Which of 15 crystals of three elements reaches a maximum zone-centre phonon frequency without LO shift of 184.6 cm⁻¹, within 20.0 cm⁻¹? Each candidate is calculated in turn with PET-OMAD-S in UPET 0.3.1. The candidates and their known mean atomic mass are these:

| candidate | structure | mean atomic mass (u) |
|---|---|---|
| AgAu2Pt3 | Amm2 | 181.17 |
| TiMoC | P3m1 | 51.94 |
| Pt2SiSn | Pmn2_1 | 134.24 |
| WMoO4 | Cmmm | 57.30 |
| HfNb7N8 | Cmmm | 58.81 |
| LiCo2Ge | Heusler | 49.36 |
| AlCuTe2 | R-3m | 86.43 |
| NbAlIr2 | P4/mmm | 126.08 |
| Ti3Mo3Si5 | Cm | 51.99 |
| Si5Ge6Pb | P-4m2 | 65.28 |
| LiGa2Rh | Heusler | 62.32 |
| Zr3TiSi4 | Pm | 54.23 |
| NaLiSe | P4/nmm | 36.30 |
| Al3GaSb4 | I-42m | 79.71 |
| NaYS2 | R-3m | 44.00 |

Earlier results for crystals of three elements show that those with a higher mean atomic mass mostly have a lower maximum zone-centre phonon frequency without LO shift. The choice of candidate follows this rule.

Starting with NaYS2, the result is 272.6 cm⁻¹.

Too high. Moving to a higher mean atomic mass, the next candidate is Si5Ge6Pb (65.28 u), which gives 390.5 cm⁻¹.

For Si5Ge6Pb, the result departs from the target despite the rule of thumb. The mean atomic mass is evidently not the only factor, and the search proceeds. Since the result lies above the target, the next candidate should have a higher mean atomic mass. The choice is NbAlIr2 (126.08 u), giving 359.4 cm⁻¹.

Since the result is too high, AgAu2Pt3 is taken next, with its higher mean atomic mass of 181.17 u. It gives 180.6 cm⁻¹.

This crystal is therefore the one sought, found after four runs.